Calculations with PBEsol in VASP 6.6.1 tell us at which pressure the volume per atom of SrTiO3 (cubic perovskite) equals 11.710 Å³ within 0.020 Å³. The available runs use 0, 2, 4 and 6 GPa, and nothing lies in between.

The search begins at 0 GPa, which gives 11.826 Å³.

At this point the value is too high. The next run uses 4 GPa, because pressure lowers the volume per atom, and it gives 11.585 Å³.

The last two runs, joined by a straight line, point to about 1.9 GPa. At 2 GPa, the nearest available setting, we find 11.703 Å³.

With this value inside the tolerance, no further run is needed.